At which share of Al replaced by Ga does the band gap of AlCuO2 (P6_3/mmc) reach 1.16 eV, within 0.05 eV? We answer this with calculations using WC in SIESTA 5.4.2. The geometry of each crystal comes from an earlier relaxation with r2SCAN, a separate method. Runs are available at 0, 25, 50, 75 and 100 % and at no other settings.

To begin, we try 0 %. The result is 1.97 eV.
The value from the first run, made at the end of the range, is too high. The remaining settings all lie on one side, so 25 % comes next. It yields 1.70 eV.
From a linear estimate through the last two runs we get about 75 %, so we run at the nearest available setting, 75 %. It gives 1.18 eV.
This is within the tolerance of the target, so the search ends here after three runs.